Which of 10 crystals of space group Cmcm has a mean nearest-neighbour distance of 3.104 Å, within 0.040 Å? We calculate the mean nearest-neighbour distance of one candidate at a time with WC in SIESTA 5.4.2.

The search can draw on the mean atomic mass, known for all candidates and listed below.

\begin{tabular}{lr}
\hline
candidate & mean atomic mass (u) \\
\hline
Ca2InN & 52 \\
K2AgP & 54 \\
CaCuSO & 38 \\
SrCuO2 & 46 \\
VSe & 65 \\
SrPb & 147 \\
BaZnO2 & 59 \\
TlGeI3 & 132 \\
K2CuP & 43 \\
LaAu & 168 \\
\hline
\end{tabular}

In earlier results for crystals of space group Cmcm, candidates whose mean atomic mass is higher mostly have a mean nearest-neighbour distance that is larger. This guides which one the search tries.

The search starts with BaZnO2. Its mean nearest-neighbour distance is 2.169 Å. The result falls short. The next candidate, LaAu, has a higher mean atomic mass of 168 u and yields 3.076 Å. This crystal fits the target, and the search finishes after two runs.